For SrCaSn2O6 (P4/mmm), the question is which pressure gives a lattice parameter c of 4.01 Å, to within 0.01 Å. It is answered with PBEsol calculations in VASP 6.6.1. The choice of setting is confined to 0, 4, 8 and 12 GPa.

The search starts at 0 GPa, which gives 4.04 Å.

So far the value is too high. It is known that pressure usually shortens the lattice parameters. Accordingly, 8 GPa is tried next and gives 3.98 Å.

By a linear estimate the target lies at about 4.0 GPa. The nearest setting is 4 GPa, and it returns 4.01 Å.

That is close enough to 4.01 Å, and the search finishes here.